Target band gap 4.3 eV, tolerance 0.2 eV, among 10 crystals of space group C2/c. Calculations one candidate at a time, r2SCAN in GPAW. Formation energy of each candidate, from earlier calculations:

```
candidate   formation energy (eV/atom)
LuYSi2O7                       -3.4539
Li7NbAs4                       -0.8174
NaSbS2                         -0.8303
Al2Ge2O7                       -2.4424
Mg2SeS                         -1.5714
LuScSi2O7                      -3.4086
SrTe2C2N2                      -0.2657
Na3BSeS2                       -1.0833
Ca2InPd2                       -0.7744
Sc2Al2InN5                     -1.2975
```

Among crystals of space group C2/c, those with a higher formation energy have mostly had a smaller band gap in earlier results. The choice follows this trend.

Starting with LuYSi2O7, the band gap comes out as 5.4 eV. The result is too high. The next candidate is Al2Ge2O7, with a higher formation energy of -2.4424 eV/atom. It gives 4.4 eV. The target was 4.3 eV, and this crystal meets it. Search stopped after two runs.